# PbSe (rock salt): adjusting strain along [111] under uniaxial stress to obtain a required band gap

The band gap of PbSe (rock salt) is to be brought to 0.18 eV, within 0.01 eV, by adjusting the strain along [111] under uniaxial stress. All runs use PBE in VASP. Calculations are available only at the following settings: -3, -2, -1 and 0 %.

The run at 0 % returns 0.44 eV. An extreme setting was used for the first run, and the resulting value exceeded the target. The remaining settings all lie on one side of it. Of these, -1 % came next and gave 0.35 eV.

The straight line through the previous two results meets the target at about -2.9 %. Taking the nearest available setting, -3 %, the value obtained is 0.18 eV. The target is thereby reached within the tolerance, which ends the search after a total of three runs.

The runs described above are collected in the table that follows, ordered as they were performed.

```
strain (%)  band gap (eV)
0                    0.44
-1                   0.35
-3                   0.18
```